Which of 13 crystals that contain oxygen has a minimum direct gap of 4.4 eV, within 0.2 eV? The minimum direct gap is calculated with LDA in SIESTA, one candidate at a time. Before the search, we gather the formation energy of each candidate from earlier calculations into a table.

\begin{tabular}{lrr}
\hline
candidate & structure & formation energy (eV/atom) \\
\hline
CdCu2O4 & I4\_1/a & -0.947 \\
Mg4SiSnO8 & F-43m & -2.924 \\
Sr3Ti2PbO9 & P4/mmm & -3.150 \\
HfO2 & I4\_1/amd & -3.944 \\
CuAgO & Cmcm & -0.356 \\
ZnGeO3 & R-3c & -1.775 \\
Ta2SbAsO8 & P1 & -2.483 \\
ZrHfSi2O8 & I-4 & -3.599 \\
LiAlC2O6 & R-3 & -2.264 \\
SiSnPbO6 & P2 & -1.573 \\
ZrSiO4 & F-43m & -3.216 \\
AgBiO2 & R-3m & -0.884 \\
BaSb2O6 & P-31m & -2.089 \\
\hline
\end{tabular}

Since earlier results for crystals that contain oxygen show the minimum direct gap mostly falling as the formation energy rises, we choose candidates with this in mind. A calculation for BaSb2O6 comes first and yields 3.0 eV. The result is below the target. The next candidate should have a lower formation energy, so we take Mg4SiSnO8 (-2.924 eV/atom) and obtain 3.2 eV. This is too low, so we turn to a crystal with a lower formation energy: ZrHfSi2O8, with -3.599 eV/atom. It gives 4.5 eV. The result fits the target of 4.4 eV, so this is the crystal we wanted. In all, the search took three runs.